Determination of the strain along [0001] under uniaxial stress at which SiO2 (P3_221) attains a prescribed uniaxial stress

At which strain along [0001] under uniaxial stress does the uniaxial stress of SiO2 (P3_221) come to 2.1 GPa, within 0.2 GPa? Calculations with AM05, carried out in SIESTA 5.4.2, are used to answer this. Only the settings -2, -1, +1 and +2 % are available for the runs.

At +1 %, the first calculation yields 1.1 GPa. The current value is too low. It is known that more stretching needs more tensile stress, so the search continues with +2 %, which yields 2.1 GPa. This lies within the tolerance of the target value, and no further runs are needed.